# Matching a wanted maximum zone-centre phonon frequency without LO shift within a set of crystals of space group P-3m1

Here we have 12 crystals of space group P-3m1. We want one whose maximum zone-centre phonon frequency without LO shift is 232.2 cm⁻¹, give or take 20.0 cm⁻¹. The runs use PET-OMAD-S in UPET, one candidate at a time.

The mean nearest-neighbour distance of every candidate is known from earlier calculations. Here they are.

```
candidate  mean nearest-neighbour distance (Å)
ZrTa2C3                                   2.24
Si3C                                      2.02
Hf4Ta2CN5                                 2.21
Hf4Ti2CN5                                 2.20
Y3Si2Cl                                   2.82
HfTiVN3                                   2.12
Hf2TaC2N                                  2.25
HfCu2P2                                   2.35
CdPb2Te3                                  3.11
ZrCu2N2                                   2.12
ZrW2N3                                    2.15
SiGe5                                     2.43
```

For crystals of space group P-3m1, earlier results link mean nearest-neighbour distance and maximum zone-centre phonon frequency without LO shift. Where the mean nearest-neighbour distance is larger, the maximum zone-centre phonon frequency without LO shift is mostly lower. This helps us pick candidates.

First we calculate ZrTa2C3. Its maximum zone-centre phonon frequency without LO shift is 676.6 cm⁻¹. The value is above the target. Next comes CdPb2Te3, whose mean nearest-neighbour distance is larger at 3.11 Å. The result is 115.1 cm⁻¹. The straight line through the last two results reaches the target at a mean nearest-neighbour distance of about 2.93 Å, and Y3Si2Cl (2.82 Å) is closest among those left. It gives 304.1 cm⁻¹. No crystal was found. The wanted mean nearest-neighbour distance lies between 2.82 Å and 3.11 Å, judging by the results and the rule that guided the search. The untried candidates all fall outside this range. The closest was Y3Si2Cl, with 304.1 cm⁻¹.